Here we go through 13 crystals that contain nickel, calculating the mean nearest-neighbour distance of one at a time with HSE06 in the unnamed code, until one reaches 2.56 Å within 0.02 Å.

For guidance, the table below gives the known mean atomic mass of each candidate.

```
candidate           mean atomic mass (u)
NiSn (NiAs type)                   88.70
NiSi (Pnma)                        43.39
TaNiGe (P6_3mc)                   104.09
Ta2Ni (I4/mcm)                    140.20
Ni2B (I4/mcm)                      42.73
NiCuO2 (I4_122)                    38.56
InNiSn (I4/mmm)                    97.41
CoNi2Mo2Si4 (P3m1)                 53.40
Al3Ni2Rh (P-3m1)                   50.21
NiAuSnSb (P3m1)                   124.03
BaNiIr2 (R3m)                     145.12
NiCuPd2Sn4 (C2/m)                 101.24
Al3NiCu2 (P4/mmm)                  44.46
```

For crystals that contain nickel, earlier results suggest that the mean atomic mass and the mean nearest-neighbour distance tend to rise together. That helps in choosing which candidate to try.

First we calculate InNiSn and obtain 2.70 Å.

We need a lower value, so we choose NiSn with its lower mean atomic mass of 88.70 u. It gives 2.57 Å.

This is the crystal we were after, which ends the search after two runs.